## Pt3Sn (Cu3Au type): locating a target volume per atom as a function of pressure

This search addresses the pressure at which Pt3Sn (Cu3Au type) attains a volume per atom of 16.087 Å³ (tolerance 0.030 Å³), using VASP at the r2SCAN level. Runs could be performed at 0, 2.5, 5 and 7.5 GPa only.

A value of 16.357 Å³ results from the initial calculation at 0 GPa. The value obtained so far was too high. Since pressure lowers the volume per atom, the search was moved to 5 GPa, where 16.015 Å³ was obtained. The target is bracketed by the runs at 0 GPa and 5 GPa. An intermediate setting, 2.5 GPa, gives 16.180 Å³. No setting meets the tolerance. The neighbouring settings 2.5 GPa and 5 GPa give results either side of the target of 16.087 Å³, but neither lies close enough. The nearer is 5 GPa, with 16.015 Å³, and a straight line between the two results reaches 16.087 Å³ at about 3.9 GPa.

The following table gives all runs described above, in the sequence in which they were carried out.

```
pressure (GPa)  volume per atom (Å³)
0                             16.357
5                             16.015
2.5                           16.180
```